The aim is to find, among 11 crystals that contain indium, a crystal with a transverse speed of sound of 3.76 km/s, allowing 0.06 km/s. Calculations with PET-OMat-S in UPET 0.3.1 are done for one candidate after another.

Each candidate's mean nearest-neighbour distance is known from earlier calculations. These values are shown below.

| candidate | structure | mean nearest-neighbour distance (Å) |
|---|---|---|
| AlInP2 | R3m | 2.4257 |
| Ga3InN4 | P3m1 | 1.9848 |
| AlGaIn2O6 | P-6m2 | 1.9848 |
| InBO3 | R-3c | 1.5499 |
| AlIn2As2N | Imm2 | 2.3514 |
| In6FeOs | Pmn2_1 | 2.6565 |
| In2AsP | R-3m | 2.7962 |
| AlIn7AsN7 | Pm | 2.1426 |
| GaIn2Sb2P | Imm2 | 2.5998 |
| InNi2Cu | I4/mmm | 2.6182 |
| Ga2In2As3P | Pmm2 | 2.5213 |

Within crystals that contain indium, earlier results link a larger mean nearest-neighbour distance to a lower transverse speed of sound in most cases, which offers a guide for the search. We begin with Ga2In2As3P, for which the calculation gives 2.49 km/s. As the value is too low, the next candidate should have a smaller mean nearest-neighbour distance. For Ga3InN4, with 1.9848 Å, the calculation gives 3.74 km/s. The search thus ends with this crystal, which matches the target of 3.76 km/s within the tolerance. In total it took two runs.